To find which of 16 crystals that contain oxygen reaches a formation energy of −2.76 eV/atom within 0.08 eV/atom, candidates are calculated in turn with PBE+D3 in VASP. The following table lists the candidates together with their known mean atomic mass.

```
candidate   structure  mean atomic mass (u)
KNa2AgO2         I4mm                 37.49
CaLa2Cu2O6     I4/mmm                 49.18
Sr6SnPbO2      P4/mmm                 88.36
GaCuO2           P3m1                 41.32
Mg4HgO5          Immm                 37.78
Na2TlAgO2        I4mm                 65.04
AlInCu2O4       P-3m1                 41.61
CaMg4O5          Immm                 21.73
MgZn2O3        P6_3mc                 33.84
BaLa2Cu2O6     I4/mmm                 58.02
Mg4CdO5          Immm                 28.96
Mg4ZnO5          Immm                 24.26
MgZn2CdO4        Amm2                 41.43
KBe2BO3F2        R-3c                 17.10
Na2InAgO2        I4mm                 50.11
Ba2SnPbO6      P4/mmm                 69.66
```

The search is guided by a trend seen in earlier results for crystals that contain oxygen, where a higher mean atomic mass mostly comes with a higher formation energy.

1. We begin with Na2TlAgO2, for which the calculation gives −0.90 eV/atom.
2. The value is above the target. The next candidate therefore has a lower mean atomic mass: CaMg4O5, at 21.73 u, gives −2.80 eV/atom.

This crystal is therefore the one that was looked for, and the search ends here.